The target is a strain normal to the plane of -0.724 % for ZrN (NiAs type), within 0.100 %. The setting to vary is the biaxial strain in the (0001) plane. Each run uses PET-MAD-S 1.6 in UPET. We can run the calculation at -3, -1.5, +1.5 and +3 % only.

Start at +3 %. The result is -1.445 %.

So far the value is too low. Since a crystal that is stretched in a plane usually gets thinner across it, we move to +1.5 %. The result is -0.709 %.

The run at +1.5 % gives -0.709 %, which meets the target of -0.724 %.

By interpolation, the exact value of -0.724 % lies at about +1.53 %.